You wanted to know what biaxial strain in the (0001) plane brings the volume per atom of GaInAs2 (R3m) to 27.5 Å³, give or take 0.1 Å³. I ran PBE+D3(BJ) calculations in GPAW 26.7.0 to find out. The set-up only allows runs at 0, +1.5, +3 and +4.5 %, so I can't check any intermediate values.

At 0 %, the starting point, the result was 25.8 Å³. Because stretching a crystal usually gives it more volume, a value that is too low tells you which side of the range to search. I therefore went to +3 % and got 26.9 Å³. Fitting a straight line to the last two runs points to about +4.6 %. The run at +4.5 %, as close to that as the settings allow, gave 27.5 Å³. That falls within the tolerance, so no further runs were needed.